TiO2 (Pbcn): strain along [001] under uniaxial stress required for a target volume per atom

At what strain along [001] under uniaxial stress does the volume per atom of TiO2 (Pbcn) come to 10.017 Å³, within 0.006 Å³? This is settled by calculations with Buckingham in LAMMPS 22 Jul 2025. Calculations are available only at -0.8, 0, +0.8 and +1.6 %.

The search starts at 0 %, which gives 10.005 Å³.

The value so far is too low. Since stretching a crystal usually gives it more volume, the next setting is +1.6 %, which gives 10.067 Å³.

The results at 0 % and +1.6 % bracket the target. A run at +0.8 %, between the two, gives 10.036 Å³.

Between the neighbouring settings 0 % and +0.8 % the value passes through the target of 10.017 Å³, but neither result is within the tolerance. Of the two, 0 % comes closest, with 10.005 Å³. Interpolating linearly, the target would be reached near +0.31 %.

The following table gives all runs in the order of their execution.

```
strain (%)  volume per atom (Å³)
0                         10.005
1.6                       10.067
0.8                       10.036
```